## Finding the strain along [0001] under uniaxial stress that gives MgZnO2 (R-3m) a chosen density

Goal: a density of 5.13 g/cm³ for MgZnO2 (R-3m), within 0.01 g/cm³, by choosing the strain along [0001] under uniaxial stress. Method: MACE-MPA-0, run in MACE. Only the settings -1.2, 0, +1.2 and +2.4 % are open to us.

The first run, at 0 %, gives 5.10 g/cm³.

At this point the value is too low. A known fact helps here: stretching a crystal usually lowers its density. It points the search toward -1.2 %. The value for -1.2 % is 5.13 g/cm³.

This meets the target within the tolerance. The search took two runs.